This search looks for a crystal with a band gap of 1.58 eV, within 0.10 eV, among 8 crystals of space group I-4m2. The band gap is calculated with HSE06 in VASP, one candidate at a time. Structure relaxation was done in a separate step with PBE.

The search uses the known mean atomic mass of each candidate, given below.

| candidate | mean atomic mass (u) |
|---|---|
| GaIn2As2P | 80 |
| KMg2AsS | 39 |
| Hg5TeSe4 | 145 |
| Zn5TeSe4 | 77 |
| TaInSi2O8 | 40 |
| YNbSi2O8 | 30 |
| Ga3Sb2P | 81 |
| Ga2InAsP2 | 65 |

The choice of candidates is guided by earlier results for crystals of space group I-4m2. In these, the band gap is mostly smaller when the mean atomic mass is higher.

The search begins with Ga3Sb2P, which gives a band gap of 0.69 eV. This result is too low. The next candidate therefore has a lower mean atomic mass. It is Ga2InAsP2, with a mean atomic mass of 65 u. Its result is 1.40 eV. The value falls short of the target. A crystal with a lower mean atomic mass is chosen next: TaInSi2O8, at 40 u. It gives 5.20 eV. Search outcome: no match. The wanted crystal should have a mean atomic mass between 40 u and 65 u, according to the results and the rule that guided the search. The remaining candidates all lie outside this range. Of the crystals computed, Ga2InAsP2 came closest, with 1.40 eV.